The task is to find, among 12 crystals of space group P3m1 that contain nitrogen, a crystal whose density is 4.27 g/cm³ to within 0.30 g/cm³. The density is computed with LDA in SIESTA, one crystal after another. For each candidate we already have the mean atomic mass, which is shown here.

```
candidate   mean atomic mass (u)
B2PN                          17
In3AsPN                       77
AlGa2N3                       35
Al4In2Sb5N                    80
ZrTaCN                        75
FeSnN2                        51
TiNb2CN2                      46
B2AsN                         28
HfMoN                         96
GaAlN2                        31
Al4PN3                        23
B2SbN                         39
```

For crystals of space group P3m1 that contain nitrogen, earlier results suggest a simple rule: a higher mean atomic mass usually means a higher density. We let this rule steer the search.

The first calculation, for GaAlN2, gives 4.84 g/cm³. The value exceeds the target. Next is B2AsN, with a lower mean atomic mass, namely 28 u. The calculation gives 4.82 g/cm³. The value exceeds the target, so Al4PN3, with a lower mean atomic mass of 23 u, comes next and gives 3.07 g/cm³. After three runs, we can close the search without a hit. The results and the guiding rule place the wanted mean atomic mass between 23 u and 28 u, and no remaining candidate lies there. The nearest value we found belongs to B2AsN, with 4.82 g/cm³.